### Finding the pressure that gives HfTiPb2O6 (P4/mmm) a wanted lattice parameter a

Question: what pressure gives HfTiPb2O6 (P4/mmm) a lattice parameter a of 4.029 Å, within 0.003 Å? Runs at several settings with PET-MAD-S 1.6 in UPET answer it. The available settings are 0, 2, 4 and 8 GPa. Runs at other values are not possible.

A first calculation at 2 GPa gives 4.042 Å. The value so far is too high. Since pressure usually shortens the lattice parameters, the next setting should lie on the side that corrects this, so the next run uses 4 GPa. It gives 4.027 Å. This is within the tolerance, so the search stops here. Exactly 4.029 Å would correspond to about 3.73 GPa, interpolated between the runs.